A target electron affinity among films with (10-10) faces

Among 9 films with (10-10) faces, one with an electron affinity within 0.1 eV of 2.1 eV is sought. Calculations with PBEsol in GPAW with local orbitals are run for one candidate at a time.

Each candidate's band gap comes from earlier calculations and is shown in the following table.

```
candidate        crystal structure             film  band gap (eV)
Pb6SeS5(10-10)               P-3m1            7.3 Å           0.86
BaCl2(10-10)                 P-62m           13.9 Å           4.60
Sn3Te2Se(10-10)              P-3m1            7.6 Å           0.42
PtTe2(10-10)             CdI2 type            3.5 Å           0.43
HgSe(10-10)               wurtzite           11.3 Å           0.31
CdSe(10-10)               wurtzite            3.7 Å           1.91
SiC(10-10)                  P6_3mc  8.0 Å, H-capped           2.72
ZnO(10-10)                wurtzite            5.6 Å           1.32
AgCl(10-10)               wurtzite           10.9 Å           1.49
```

Earlier results for films with (10-10) faces show that those with a larger band gap mostly have a smaller electron affinity. This guides the choice of candidates.

Starting with Sn3Te2Se(10-10), the calculation gives 4.3 eV.

Since the value is above the target, a candidate with a larger band gap is chosen: SiC(10-10), at 2.72 eV. Its result is 2.2 eV.

Here the search is complete. This is the crystal that matches 2.1 eV.